The question is at which strain along [1-100] under uniaxial stress the band gap of BN (P-6m2) reaches 4.194 eV, within 0.007 eV. I answer it with rev-vdW-DF2 calculations in VASP 6.6.1. I can run the calculations only at the following settings: 0, +1, +2 and +3 %.

I begin with a run at 0 % and obtain 4.293 eV.

I began at the extreme setting of the range. That result was above the target, which leaves only the settings on one side. With +2 % I get 4.196 eV.

This is close enough to 4.194 eV, so no further run is needed.